**Finding the share of Te replaced by Bi at which Pt3Te4Se2 (Cm) reaches a target lattice parameter b**

The task is to tune the share of Te replaced by Bi for Pt3Te4Se2 (Cm) until its lattice parameter b is 3.9960 Å, give or take 0.0008 Å. Each run is a PBE calculation in the unnamed plane-wave code. Runs are possible only at 0, 4.17, 8.33 and 12.5 %.

Starting at 8.33 % gives 4.0083 Å. That is above the target. A single run cannot tell the direction, so we also try 12.5 %. It gives 4.0114 Å. The last step went the wrong way. So the next run is on the other side, at 4.17 %. It gives 4.0030 Å. The value moved the right way. It is still short of the target. At 0 %, further on, it is 3.9962 Å. The result lies within the tolerance, so the search is over.